We want the biaxial strain in the (100) plane at which CuPt (C2) has a mean nearest-neighbour distance of 2.5285 Å, within 0.0050 Å. The calculations for this are done with PBEsol in VASP 6.6.1. The available settings are -3.6, -2.4, -1.2 and 0 %, and runs can only be done at these values.

We start at 0 % and get 2.6207 Å. The value so far is too high. Since stretching a crystal usually moves its atoms apart, the next run uses -1.2 %, and it gives 2.5905 Å.

If we draw a straight line through the last two results, it hits the target at about -3.7 %. We run the nearest available setting, -3.6 %, and get 2.5300 Å. The run at -3.6 % gives 2.5300 Å, which meets the target. We can stop here, after three runs.